We have 10 films that contain selenium. We want one with an electron affinity of 4.6 eV, give or take 0.1 eV. Each candidate is calculated separately with PBE in GPAW 26.7.0.

For each candidate, the band gap has been calculated before. These values are collected below.

\begin{tabular}{lrrr}
\hline
candidate & crystal structure & film & band gap (eV) \\
\hline
LiGaSe2(11-20) & R3m & 12.2 Å & 0.93 \\
Mg3Te2Se(10-10) & P6\_3mc & 7.8 Å & 2.27 \\
PdTeSe(11-20) & P3m1 & 3.9 Å & 0.42 \\
Cs2Se3(100) & Cmc2\_1 & 8.1 Å & 1.11 \\
Pb3TeSe2(100) & Immm & 12.8 Å & 1.00 \\
Cd2TeSe(110) & – & 9 Å, Se at the surface & 1.11 \\
Pb2SeS(100) & Pmmn & 4.3 Å & 1.65 \\
Ti3Se2O4(001) & – & 7 Å, Se at the surface & 0.65 \\
AlAgSeS(010) & Cc & 8.3 Å & 1.76 \\
In2Se3(100) & Imm2 & 6.2 Å & 1.40 \\
\hline
\end{tabular}

For films that contain selenium, a larger band gap mostly goes with a smaller electron affinity. Earlier results show this. It helps us pick the next candidate.

1. Our first choice is Ti3Se2O4(001). For it we obtain 5.4 eV.
2. The result is above what we want. We turn to Cs2Se3(100), which has a larger band gap of 1.11 eV. Its calculation gives 3.3 eV.
3. A linear estimate from the last two results places the target near a band gap of 0.83 eV. The closest remaining candidate is LiGaSe2(11-20), at 0.93 eV, giving 4.6 eV.

Here we have found the crystal we were looking for. No more candidates need checking.